We seek, among 8 crystals that contain gallium, a crystal whose mean nearest-neighbour distance equals 2.02 Å to within 0.02 Å. Each candidate is computed in turn with PET-OMat-S in UPET 0.3.1.

Known values of mean atomic mass for all candidates are given in the following table.

```json
[
  {"candidate": "Sc3Ga2InN6 (Cm)", "mean atomic mass (u)": 39},
  {"candidate": "LaGa5Co (P4/mmm)", "mean atomic mass (u)": 78},
  {"candidate": "ScAlGa2N4 (P-4m2)", "mean atomic mass (u)": 33},
  {"candidate": "MnGa4FeO8 (F-43m)", "mean atomic mass (u)": 37},
  {"candidate": "LiGaSe2 (P-4m2)", "mean atomic mass (u)": 59},
  {"candidate": "Al2GaAs2P (Imm2)", "mean atomic mass (u)": 51},
  {"candidate": "GaInO3 (R-3)", "mean atomic mass (u)": 47},
  {"candidate": "AlGa2InAs4 (P-42m)", "mean atomic mass (u)": 73}
]
```

Among crystals that contain gallium, a higher mean atomic mass has mostly gone with a larger mean nearest-neighbour distance in earlier results. The choice of candidates follows this trend. Starting with ScAlGa2N4 yields 1.97 Å. Since the value is too low, MnGa4FeO8 is tried next, having a higher mean atomic mass of 37 u. It yields 2.03 Å. Matching the target of 2.02 Å, this crystal is the one sought, found after two runs.